## Searching crystals that contain carbon for a chosen Young's modulus

We want to find, among 12 crystals that contain carbon, a crystal whose Young's modulus is 395 GPa, allowing 10 GPa. The Young's modulus is calculated for one candidate after another with PET-MAD-S 1.6 in UPET. For each candidate the formation energy is known from earlier calculations, and the values are as follows.

<table>
<tr><th>candidate</th><th>structure</th><th>formation energy (eV/atom)</th></tr>
<tr><td>Ta2Nb2WC5</td><td>R-3m</td><td>-0.530</td></tr>
<tr><td>Ti4WC2N3</td><td>R3m</td><td>-1.313</td></tr>
<tr><td>MoGeC2</td><td>R3m</td><td>0.534</td></tr>
<tr><td>Si5Ge2Sn2C</td><td>Imm2</td><td>0.309</td></tr>
<tr><td>HfTi2CN2</td><td>Imm2</td><td>-1.703</td></tr>
<tr><td>HfMoCN</td><td>R3m</td><td>-0.898</td></tr>
<tr><td>Si3Ge3PbC</td><td>Cm</td><td>0.259</td></tr>
<tr><td>VWC</td><td>I-4m2</td><td>-0.244</td></tr>
<tr><td>Tl2CS</td><td>R-3m</td><td>0.837</td></tr>
<tr><td>SiCN2</td><td>Pmn2_1</td><td>-0.096</td></tr>
<tr><td>Si5Ge5SnC</td><td>Pm</td><td>0.219</td></tr>
<tr><td>Zr3Hf3CN5</td><td>Cm</td><td>-1.792</td></tr>
</table>

We are guided by earlier results for crystals that contain carbon, in which those with a higher formation energy mostly show a lower Young's modulus. The search begins with Si5Ge2Sn2C, whose Young's modulus turns out to be 116 GPa. The value falls short, so we go to HfTi2CN2, whose formation energy of -1.703 eV/atom is lower. We obtain 395 GPa. This crystal satisfies the requirement, and we can stop after two runs.